Calculations with PBE0@PBE in GPAW are used to search 12 crystals of three elements for one whose minimum direct gap comes to 3.5 eV, allowing a deviation of 0.2 eV, with one candidate calculated at a time. The calculations start from crystal structures that had already been relaxed with PBE.

The mean atomic mass of each candidate is already known and is listed in the table below.

\begin{tabular}{lrr}
\hline
candidate & structure & mean atomic mass (u) \\
\hline
GaInO3 & I4/mcm & 47 \\
ZnSnO3 & Ibam & 46 \\
Al3SbAs2 & P3m1 & 59 \\
SrMg2N2 & P-3m1 & 33 \\
W2TeO9 & Cmmm & 53 \\
ZrHf2O6 & P-3m1 & 60 \\
AlGa2P3 & I-4m2 & 43 \\
LiNbO3 & R3c & 30 \\
AlHO2 & Pmn2\_1 & 15 \\
MgCd3Te4 & P3m1 & 109 \\
MgZnF4 & P-42\_1m & 28 \\
NaTaO3 & R-3 & 50 \\
\hline
\end{tabular}

Among crystals of three elements, a higher mean atomic mass has mostly gone together with a smaller minimum direct gap in earlier results, which provides a guide for the search.

The search begins with AlGa2P3, whose minimum direct gap comes out as 3.2 eV.

Because the value is below the target, SrMg2N2 is tried next, since its mean atomic mass of 33 u is lower. It returns 3.4 eV.

This crystal thus meets the target of 3.5 eV, which concludes the search.